Biaxial strain in the (0001) plane needed for a chosen minimum direct gap in LiYPCl (R3m)

This search uses LDA in SIESTA to find out at which biaxial strain in the (0001) plane the minimum direct gap of LiYPCl (R3m) comes to 2.300 eV, within 0.005 eV. Before these calculations, the crystal structures were relaxed with PBE+D3(BJ). Runs can be done only at 0, +0.75, +1.5 and +2.25 %, and at no other settings.

The first run, at 0 %, gives 2.195 eV. Run one used an extreme setting, and its value was too low. That leaves settings on one side only, and +0.75 % comes next, giving 2.247 eV.

Drawing a straight line through the last two results puts the target near +1.51 %. We run the nearest available setting, +1.5 %, and get 2.290 eV. Still not far enough, although the direction was right. At +2.25 %, the result is 2.303 eV. This result is within tolerance, and the search is done.